The aim was to find the pressure for which the mean nearest-neighbour distance of HgSe (rock salt) equals 2.8055 Å to within 0.0030 Å. To this end, PBEsol calculations were run with SIESTA 5.4.2. Only the settings 0, 1.5, 3, 4.5 and 6 GPa can be used for the runs.

The starting point was 0 GPa, for which 2.8359 Å was found. A value that is too high has been obtained up to this point. Since pressure usually brings the atoms closer together, the setting 3 GPa is selected next, and the result is 2.8043 Å. This lies within the tolerance, and the search is ended.